Progress report: searching sheets that contain zirconium for a given in-plane Young's modulus

This search covers 13 sheets that contain zirconium. The target is an in-plane Young's modulus of 72 N/m, with a tolerance of 2 N/m, and I calculate the candidates singly with PBEsol in the unnamed plane-wave code. Before choosing, I collected the mean nearest-neighbour distance of each candidate from earlier calculations, as shown in the following table.

```
candidate	mean nearest-neighbour distance (Å)
ZrNbSnSe6	2.620
ZrMoP2Cl2	2.456
ZrTiS6	2.294
ZrW2MoSe8	2.539
ZrWSe4	2.566
Zr2VWS8	2.421
ZrSnP2Cl2	2.457
ZrHf2Se3S3	2.570
ZrS3	2.337
Zr4BrN4Cl3	2.298
ZrS2	2.549
ZrSe2	2.674
ZrHf2S6	2.532
```

For sheets that contain zirconium, the in-plane Young's modulus is mostly lower where the mean nearest-neighbour distance is larger, according to earlier results. This guided my choice.

The first calculation, for ZrS2, gives 75 N/m. The value is above the target. I therefore chose ZrWSe4, with its larger mean nearest-neighbour distance of 2.566 Å, and got 76 N/m. For ZrWSe4 the value moved the wrong way, contrary to what the rule of thumb suggests. So the mean nearest-neighbour distance does not decide everything, and I carry on. Since the result is too high, I moved to ZrHf2Se3S3, whose mean nearest-neighbour distance is larger at 2.570 Å. The result is 72 N/m. I therefore ended the search here, since this is the crystal I set out to find.